### Screening crystals of space group Pm-3m for a prescribed transverse speed of sound

A crystal with a transverse speed of sound of 5.02 km/s, within 0.10 km/s, is sought among 10 crystals of space group Pm-3m. One candidate at a time is calculated with PET-OMat-S in UPET. Previous calculations give the mean nearest-neighbour distance of all candidates. They are shown in the following table.

```
candidate	mean nearest-neighbour distance (Å)
Y3TlC	2.6636
ZnSn3S4	2.8503
La3InB	2.8864
Cr3GaN	2.0718
Sc4AsP3	2.6819
Sc3AlC	2.4425
LaB6	1.8585
K3SF	2.7587
Hf3VN4	2.2357
CdIr3N	2.2472
```

Earlier results for crystals of space group Pm-3m show that those with a larger mean nearest-neighbour distance mostly have a lower transverse speed of sound. This guides the choice among the candidates. The first candidate is Y3TlC, with a transverse speed of sound of 3.08 km/s. The value lies below the target. The next choice is Hf3VN4, with a smaller mean nearest-neighbour distance of 2.2357 Å. It gives 3.49 km/s. Too low a result calls for a smaller mean nearest-neighbour distance. The candidate LaB6, at 1.8585 Å, gives 5.08 km/s. The crystal therefore meets the target. No further candidates were examined.